Selecting, from crystals that contain niobium, a crystal of given shear modulus

Calculations with SevenNet-l3i5+D3(BJ) in SevenNet are used to find, among 13 crystals that contain niobium, a crystal with a shear modulus of 71.20 GPa, within 3.00 GPa. The candidates are treated one at a time.

Earlier calculations provide the volume per atom for every candidate. These values are collected below.

| candidate | structure | volume per atom (Å³) |
|---|---|---|
| Ta3Nb3Br16 | Cm | 25.462 |
| TaNbP2O10 | P4mm | 12.208 |
| NbRhGe | half-Heusler | 17.447 |
| ScTaNbAlO8 | Cm | 12.969 |
| NaNbO3 | R3c | 12.243 |
| Sr2NbAlO6 | P4/mmm | 12.260 |
| NbRhPb | half-Heusler | 20.216 |
| Sc2TaNbO8 | Cm | 13.908 |
| Sc2TaNbGe4O16 | C2 | 10.178 |
| ScNbPb2O6 | Amm2 | 14.047 |
| BaNaHfNbO6 | F-43m | 13.706 |
| Sc2TaNbO8 | Cmmm | 12.055 |
| LuNbSi2O8 | I-4m2 | 10.937 |

In selecting candidates, use is made of the observation, based on earlier results for crystals that contain niobium, that a larger volume per atom is mostly associated with a lower shear modulus.

Starting with ScNbPb2O6, the calculated shear modulus is 43.86 GPa.

The result is below the target, which points to a crystal with a smaller volume per atom. For Sc2TaNbGe4O16, with a volume per atom of 10.178 Å³, the value obtained is 73.03 GPa.

This crystal is therefore the one that was sought, and the search ends after two runs.